We search 9 crystals of three elements for a density of 4.8 g/cm³, within 0.4 g/cm³, running PBE in VASP for one candidate at a time.

Below, each candidate appears with its mean atomic mass, which is already known.

| candidate | structure | mean atomic mass (u) |
|---|---|---|
| MnNi2Mo | P4/mmm | 67.07 |
| AlCo2Bi | P2_1 | 88.46 |
| Fe3RuSi4 | R3 | 47.62 |
| Mg2TiO4 | spinel | 22.92 |
| EuIr2Ge2 | I4/mmm | 136.33 |
| Na4I3Cl | Pm-3m | 63.51 |
| Na8SeS3 | Pm-3m | 29.92 |
| HfWN | P3m1 | 125.45 |
| VSi5C6 | P-4m2 | 21.95 |

Among crystals of three elements, a higher mean atomic mass has mostly gone with a higher density in earlier results, and this guides which candidate we try.

Candidate one: EuIr2Ge2. Result: 12.1 g/cm³. The value is above the target. A lower mean atomic mass is therefore sought, and MnNi2Mo (67.07 u) is calculated next, giving 8.8 g/cm³. The last value is too high. A lower mean atomic mass points to Na8SeS3, at 29.92 u, which gives 2.0 g/cm³. From the last two results, a linear estimate places the target at a mean atomic mass of about 45.22 u. Among the candidates left, Fe3RuSi4 with 47.62 u is nearest. It gives 6.8 g/cm³. The search comes up empty this time. Every result so far, together with the rule we followed, points to a mean atomic mass between 29.92 u and 47.62 u for the wanted crystal. Yet no untried candidate has a value in that window. Fe3RuSi4 came closest, with 6.8 g/cm³.